The 8 oxygen interstitials in crystals that contain copper considered here are calculated one at a time with r2SCAN in VASP 6.6.1, until one gives a defect formation energy of −4.735 eV within 0.200 eV.

For each candidate, the maximum shift of a host atom has already been calculated. The values are as follows.

```
candidate  crystal structure                            defect  max. shift of a host atom (Å)
GaCuS2                  R-3m  O interstitial, cell of 29 atoms                          0.776
CuPt2W                P4/mmm  O interstitial, cell of 33 atoms                          0.231
Al4Cu                 I4/mmm  O interstitial, cell of 26 atoms                          0.146
CsCu4S3               P4/mmm  O interstitial, cell of 33 atoms                          0.245
Hf2Cu                 I4/mmm  O interstitial, cell of 28 atoms                          0.107
Al4CuIr                 I422  O interstitial, cell of 25 atoms                          0.146
MgCu2            cubic Laves  O interstitial, cell of 25 atoms                          0.205
Cu3Pt             Cu3Au type  O interstitial, cell of 33 atoms                          0.177
```

Earlier results for oxygen interstitials in crystals that contain copper show that those with a larger maximum shift of a host atom mostly have a higher defect formation energy. This guides the choice of candidate.

The search begins with the O interstitial in Al4CuIr, which gives −4.394 eV. With the result above the target, the O interstitial in Hf2Cu follows, having a maximum shift of a host atom of 0.107 Å, which is smaller. Its result is −4.783 eV. As the value meets the target of −4.735 eV within the tolerance, the search ends with this crystal.